The density of crystals of two elements: a targeted screening

The task is to find, among 10 crystals of two elements, a crystal with a density of 11.923 g/cm³ to within 0.200 g/cm³. Each candidate is calculated in turn with OFR2 in VASP. Each candidate's mean atomic mass, already known, appears in the table below.

| candidate | mean atomic mass (u) |
|---|---|
| HfTe (NiAs type) | 153.0 |
| CdSe (zinc blende) | 95.7 |
| ScHf5 (P-62m) | 156.2 |
| InAu (CsCl type) | 155.9 |
| MoC (WC type) | 54.0 |
| TiTe (WC type) | 87.7 |
| PbTe (NiAs type) | 167.4 |
| Ti2Si (P-62m) | 41.3 |
| Mo2C (CdI2 type) | 68.0 |
| SnO2 (rutile) | 50.2 |

Previous results for crystals of two elements suggest that their density mostly rises with the mean atomic mass, being higher where the mean atomic mass is higher. This relation guided which candidates were tried. Starting with TiTe, the calculated density is 7.012 g/cm³. With the result too low, the search moves to ScHf5, whose mean atomic mass of 156.2 u is higher, and obtains 11.811 g/cm³. Its value matches the target of 11.923 g/cm³ within the tolerance, so this crystal is the one the search was looking for.